The task is to find which of 9 crystals that contain sulfur has a minimum direct gap of 2.9 eV, to within 0.1 eV. The minimum direct gap is calculated for one candidate at a time with MS2 in VASP 6.6.1. Relaxed structures from PBEsol served as the starting point for these calculations. The following table gives the known mean atomic mass for every candidate.

| candidate | structure | mean atomic mass (u) |
|---|---|---|
| Ge6Te5S | P1 | 92.2 |
| GaInS3 | R32 | 56.1 |
| LiGaTeS | R3m | 59.1 |
| MgZn3S4 | P3m1 | 43.6 |
| Zn4CdS5 | R3m | 53.4 |
| In4SeS3 | Pm | 79.3 |
| KLiZnS2 | I-4m2 | 35.1 |
| RuS2 | Pa-3 | 55.1 |
| Na6S2ClO8F | Fm-3m | 21.4 |

For crystals that contain sulfur, previous results indicate that the minimum direct gap is mostly smaller where the mean atomic mass is higher. The choice of the next candidate follows this trend. First candidate: GaInS3, giving a minimum direct gap of 1.1 eV. The value falls short of the target. We therefore moved to KLiZnS2, whose mean atomic mass is lower at 35.1 u, and obtained 3.1 eV. The straight line through the two latest results meets the target at a mean atomic mass of about 37.2 u. Among the remaining crystals MgZn3S4, with 43.6 u, is closest, and its result is 2.8 eV. This crystal fits the target, and the search stops here.